Using the biaxial strain in the (001) plane to reach a given minimum direct gap for Ba2ZrTiO6 (P4mm)

For Ba2ZrTiO6 (P4mm), which biaxial strain in the (001) plane gives a minimum direct gap of 2.661 eV, to within 0.020 eV? Calculations with PBEsol+U, run in SIESTA, will tell us. Before these calculations, all structures were relaxed using PBE. The runs are restricted to -3.6, -2.4, -1.2 and 0 %, and no other settings can be used.

At 0 %, the first calculation gives 2.455 eV. At the extreme setting the value is too low. With no setting further out to try, the search has to continue on the opposite side, and −2.4 % is the next candidate. Its result is 2.763 eV.

A straight line through the last two runs reaches the target at about −1.6 %. The nearest available setting is −1.2 %, which gives 2.647 eV. That is within the tolerance, so the search finishes after three runs.